We search 11 films with (10-10) faces that contain sulfur for an ionisation energy of 6.005 eV, within 0.060 eV, calculating one candidate at a time with PBE in Quantum ESPRESSO 7.5.

We begin from the band gaps obtained in earlier calculations, shown for each candidate in the table that follows.

\begin{tabular}{lrrr}
\hline
candidate & crystal structure & film & band gap (eV) \\
\hline
Pb6SeS5(10-10) & P-3m1 & 11.1 Å & 0.87 \\
GaInS3(10-10) & R32 & 7.4 Å & 1.32 \\
Zn4TeS3(10-10) & – & 13 Å, Te at the surface & 0.77 \\
HgS(10-10) & wurtzite & 7.4 Å & 0.66 \\
Pb4SeS3(10-10) & R-3m & 4.9 Å & 1.40 \\
Mg3Cd3Te2SeS3(10-10) & P31m & 13.0 Å & 1.76 \\
Zn4S3O(10-10) & – & 13 Å, O at the surface & 1.61 \\
ZnS(10-10) & wurtzite & 13.3 Å & 2.19 \\
NaNbS2(10-10) & P6\_3/mmc & 5.9 Å & 0.21 \\
Zn3Se2S(10-10) & P6\_3mc & 10.3 Å & 1.72 \\
Cd2SeS(10-10) & – & 8 Å, S at the surface & 1.47 \\
\hline
\end{tabular}

Within films with (10-10) faces that contain sulfur, those with a larger band gap have in earlier results mostly shown a higher ionisation energy, so the band gap serves as a guide when choosing among the candidates. The search starts with HgS(10-10), for which the result is 5.585 eV. The result is too low, so we pick Pb6SeS5(10-10), which has a larger band gap of 0.87 eV. Its calculation gives 4.873 eV. With Pb6SeS5(10-10), the value moved away from the target instead of towards it, which shows that the band gap is not the only factor. We continue the search. Since the result is below the target, we turn to a crystal with a larger band gap, namely Mg3Cd3Te2SeS3(10-10) (1.76 eV). It gives 5.930 eV. As this falls short, the next choice is ZnS(10-10), whose band gap of 2.19 eV is larger, and its result is 6.020 eV. This crystal satisfies the target of 6.005 eV, which ends the search.